For Fe2PdPt (Cmmm), the pressure is sought at which the mean nearest-neighbour distance comes to 2.6345 Å within 0.0020 Å. The runs use PBEsol in GPAW. Calculations are available only at the following settings: 0, 2, 4, 6 and 8 GPa.

Starting at 4 GPa, the value comes out as 2.6411 Å. It is known that pressure usually brings the atoms closer together. As the value is too high, the search moves to 8 GPa and obtains 2.6266 Å.

By a linear estimate, the target lies at about 5.8 GPa. The next run uses the nearest available setting, 6 GPa, and gives 2.6338 Å. This is within the tolerance, which ends the search after three runs.